## Which of the crystals that contain zirconium has the wanted longitudinal speed of sound

The target is a longitudinal speed of sound of 4.46 km/s, within 0.10 km/s. There are 16 crystals that contain zirconium to choose from. Candidates are calculated one by one, using PET-OMat-S in UPET.

Each candidate's volume per atom comes from an earlier calculation. The table gathers these values.

```
candidate           volume per atom (Å³)
DyZrHf2 (Pmm2)                    24.375
ZrHfAl2Au2 (P-62m)                18.610
Zr2Nb2CrC5 (R-3m)                 11.490
ZrNbC2 (P-3m1)                    12.192
ZrWN2 (Pmma)                      11.254
Zr2HfW3N6 (P-6)                   11.905
Zr2TaC (P6_3/mmc)                 17.240
Zr2NbGe6 (C222)                   17.713
Zr2PdPtSiGe (Pmm2)                19.365
ZrTi2NbSi6Ge2 (C2)                15.451
ZrV6N7 (R-3)                       9.365
ZrTiPb2O6 (P4/mmm)                13.581
Zr2TaN3 (I4/mmm)                  11.665
Zr3W2N5 (P-6m2)                   11.453
ZrHf3Al4N8 (P-3m1)                10.478
ZrCo6SiGe5 (P6mm)                 13.076
```

The choice is guided by earlier results. In crystals that contain zirconium, the volume per atom and the longitudinal speed of sound mostly move in opposite directions. A larger volume per atom points to a lower longitudinal speed of sound.

1. The search begins with Zr2TaC. The longitudinal speed of sound is 4.94 km/s.
2. The value is too high. The next crystal, ZrHfAl2Au2, has a larger volume per atom: 18.610 Å³. It gives 4.40 km/s.

This is the crystal we were looking for.